The aim is to find the biaxial strain in the (0001) plane at which Cd2TeSe (P3m1) has a mean nearest-neighbour distance of 2.669 Å, to within 0.001 Å. Calculations were carried out with PBEsol in VASP. Results can be obtained at -1.6, -0.8, 0, +0.8 and +1.6 %, but not at intermediate or further settings.

Starting at +0.8 %, the calculation returns 2.689 Å. So far the value is too high. It is known that stretching a crystal usually moves its atoms apart. The search therefore continues with 0 %, and the result is 2.683 Å. According to a straight line through the last two values, the target should be met at roughly -1.87 %. The run at -1.6 %, the nearest setting available, gives 2.669 Å. This agrees with the target of 2.669 Å within the tolerance, and the search ends after three runs.